The aim is to find the share of P replaced by Sb at which InP (zinc blende) has a bulk modulus of 65.40 GPa, to within 1.00 GPa. The runs use PBEsol in VASP 6.6.1. We can only run the calculations at 0, 25, 50, 75 and 100 %.

First setting: 100 %. Result: 42.56 GPa.

The value from the first run, made at the extreme setting, is too low. With only one direction left, we take 75 % next. The result is 47.45 GPa.

The last step went the right way but not far enough, so we go further, to 25 %. It gives 58.41 GPa.

Right direction, but still short. Going on to 0 % gives 65.94 GPa.

The value lies within the tolerance of the target, so no further runs are needed.